Our target is a volume per atom of 23.464 Å³ for Si4Sn (R3m), with a tolerance of 0.070 Å³. The quantity to vary is the biaxial strain in the (0001) plane. Calculations are done with SevenNet-0 in SevenNet 0.13.0. Runs are possible only at the settings -2.4, -1.2, 0, +1.2 and +2.4 %.

The first run is at -2.4 %. It gives 22.124 Å³. We have a value that is too low. It is known that stretching a crystal usually gives it more volume. That points the search toward -1.2 %. With -1.2 % we obtain 22.454 Å³. A linear estimate from the last two runs gives about +2.5 %. The nearest setting we can use is +2.4 %. There the value is 23.453 Å³. The result agrees with the target 23.464 Å³ within the tolerance. We stop after three runs.